**The density of crystals that contain aluminium: a screening for a specified value**

Among 10 crystals that contain aluminium, a crystal with a density of 6.66 g/cm³, within 0.10 g/cm³, is sought. Candidates are calculated one after another with BLYP+D4, using VASP 6.6.1.

The candidates are listed below together with their mean atomic mass, which is known in advance.

```
candidate    structure  mean atomic mass (u)
AlFe         CsCl type                 41.41
Al2O3            P-3m1                 20.39
Al2O3            P-6m2                 20.39
AlN          rock salt                 20.49
AlSn           WC type                 72.85
AlNi         CsCl type                 42.84
ScAl3       Cu3Au type                 31.48
YbAl3       Cu3Au type                 63.50
AlHg       zinc blende                113.79
AlRu         CsCl type                 64.03
```

Among crystals that contain aluminium, earlier results indicate that a higher mean atomic mass mostly goes with a higher density. The search uses this as a guide.

The first candidate is YbAl3, with a calculated density of 5.72 g/cm³. The result lies below the target. Moving to a higher mean atomic mass, the next candidate is AlSn (72.85 u), which gives 4.83 g/cm³. The value for AlSn lies further from the target than before, although the rule of thumb suggested otherwise. Factors other than the mean atomic mass therefore play a role. The search is continued. As the value is too low, a candidate with a higher mean atomic mass is selected, namely AlHg, with 113.79 u. Its result is 6.66 g/cm³. This lies within the tolerance, and the crystal is accordingly the one being looked for.